For HfTi3CN (Amm2), the density should reach 7.34 g/cm³, give or take 0.01 g/cm³. The setting varied is the strain along [100] under uniaxial stress, and each run uses PBEsol in VASP 6.6.1. Runs are available only at the following settings: -3, -2, -1 and 0 %.

The search starts at 0 %, which gives 7.29 g/cm³. So far the result is too low. It is known that stretching a crystal usually lowers its density, which points the search toward −2 %. That run gives 7.38 g/cm³.

From a straight line through the two latest results, the target should be reached at roughly −1.1 %. At −1 %, the nearest setting available, the result is 7.33 g/cm³. That is within the tolerance, so the search ends here.